The thickness of a film with (10-10) faces is sought at which the band gap of ZnSe (wurtzite) reaches 1.81 eV, within 0.05 eV. This is answered by calculations with PBEsol in GPAW. The crystal structures were relaxed beforehand with PBE. This is a different method. Available settings: 3.5, 7, 10.5 and 14 Å. No other settings can be run.

A first run at 14 Å gives 1.50 eV.

Too low a value was returned by the first run. That run had been made at an extreme setting. For this reason the remaining candidates all lie on one side, and 7 Å is taken next. The result is 1.82 eV. This lies within the tolerance of the target. The search is finished after two runs.